**Which thickness of a film with (10-10) faces gives AgCl (wurtzite) the minimum direct gap we want?**

For AgCl (wurtzite), the aim is a minimum direct gap of 3.314 eV, within 0.030 eV. The question is what thickness of a film with (10-10) faces gets there, and HSE06@PBE calculations in GPAW answer it. The structures themselves come from an earlier relaxation with PBEsol. Runs are possible at 3.6, 7.3, 10.9 and 14.5 Å, and at no other settings.

A first calculation is made at 14.5 Å. It returns 2.752 eV.

A shortfall at the very edge of the range tells us where not to look. The search therefore continues on the one remaining side with 10.9 Å, which returns 2.761 eV.

That was a move in the right direction, only too short. A run further on, at 7.3 Å, yields 2.812 eV.

The direction was right but the distance was not, so 3.6 Å comes next, with a result of 3.293 eV.

That is within the tolerance, so the search ends after four runs.